Setting the lattice parameter a of LiAlSe2 (I-42d) by varying the share of Se replaced by Te

The question is which share of Se replaced by Te gives LiAlSe2 (I-42d) a lattice parameter a of 6.2306 Å, with a tolerance of 0.0300 Å. HSE06 calculations in the unnamed code settle it. The available settings are 0, 25, 75 and 100 %. No other setting can be run.

First, 25 %: the run gives 5.9996 Å.

Too low, but the direction is not yet clear from a single run. A second run at 75 % gives 6.2463 Å.

This is within the tolerance. The search is complete after two runs.

Between the runs, interpolation puts exactly 6.2306 Å at about 71.8 %.